Finding a target band gap among crystals of space group R3m

Task: which of 14 crystals of space group R3m has a band gap of 4.489 eV, within 0.070 eV? We calculate the band gap with PBE in the unnamed plane-wave code, one candidate at a time.

For every candidate, the mean atomic mass is known in advance. Here it is.

| candidate | mean atomic mass (u) |
|---|---|
| YSc2In2N5 | 48 |
| Si6GeC7 | 23 |
| In7As6P | 92 |
| In4SbAsP2 | 90 |
| YAlGa2N4 | 39 |
| AlGa7P6N2 | 46 |
| Sn4Se3S5 | 73 |
| Al2Ga2As3N | 54 |
| ZnHg3Se3S | 117 |
| Ti2AlNi2P | 45 |
| NaLiBrCl | 36 |
| AlInCdO4 | 45 |
| In2Tl2CdAs4Se | 113 |
| YSc3InN5 | 41 |

We use a trend from earlier results. In crystals of space group R3m, a higher mean atomic mass usually comes with a smaller band gap.

The first candidate is In2Tl2CdAs4Se. The calculation gives 0.000 eV. This is too low. So we pick a crystal with a lower mean atomic mass: NaLiBrCl, with 36 u. It gives 4.481 eV. This is the crystal we were looking for.